Our task concerns Si (P6_3/mmc). We look for the share of Si replaced by C at which its mean nearest-neighbour distance is 1.9308 Å, within 0.0200 Å. The calculations use r2SCAN and run in VASP. Keep in mind that only a few settings are available. They are 0, 25, 50, 75 and 100 %.

Let us start with 100 %. The result is 1.5383 Å. A result that is too low at the outermost setting leaves only one direction open. The subsequent run therefore used 50 %, for which the value was 1.8825 Å. We moved in the right direction, but not far enough. The next run is further on, at 25 %. It gives 1.9296 Å. This result is within the tolerance. No more runs are needed.

For reference, the following table collects all the runs in the order we made them.

| share replaced (%) | mean nearest-neighbour distance (Å) |
|---|---|
| 100 | 1.5383 |
| 50 | 1.8825 |
| 25 | 1.9296 |